**Worked example: which of the crystals that contain molybdenum has the wanted Fermi velocity**

Our target is a Fermi velocity of 3.631 ×10⁵ m/s, with a tolerance of 0.100 ×10⁵ m/s. The candidates are 10 crystals that contain molybdenum. We compute their Fermi velocities one by one with r2SCAN+rVV10 in VASP 6.6.1. The geometries used here come from an earlier relaxation with PBE.

The table below gives the known mean atomic mass of every candidate.

```json
[
  {"candidate": "TiMoN2 (P-6m2)", "mean atomic mass (u)": 42.96},
  {"candidate": "IrMo (Pmma)", "mean atomic mass (u)": 144.09},
  {"candidate": "WMo (R-3m)", "mean atomic mass (u)": 139.90},
  {"candidate": "TiMo2 (Fmmm)", "mean atomic mass (u)": 79.92},
  {"candidate": "NbMoN2 (P-6m2)", "mean atomic mass (u)": 54.22},
  {"candidate": "HfMoN2 (P-3m1)", "mean atomic mass (u)": 75.61},
  {"candidate": "WMoSiN (Pmm2)", "mean atomic mass (u)": 80.47},
  {"candidate": "MoN (NiAs type)", "mean atomic mass (u)": 54.98},
  {"candidate": "ZrMoN2 (P-3m1)", "mean atomic mass (u)": 53.80},
  {"candidate": "TiMoN2 (P-3m1)", "mean atomic mass (u)": 42.96}
]
```

Earlier results give us a guide for crystals that contain molybdenum. The mean atomic mass and the Fermi velocity mostly rise together in them. So a higher mean atomic mass points to a higher Fermi velocity.

We start with NbMoN2. The calculation gives 3.777 ×10⁵ m/s. The result exceeds the target. The next candidate should have a lower mean atomic mass. We take ZrMoN2, whose mean atomic mass is 53.80 u, and obtain 3.679 ×10⁵ m/s. The tolerance is met. We have found the crystal after two runs.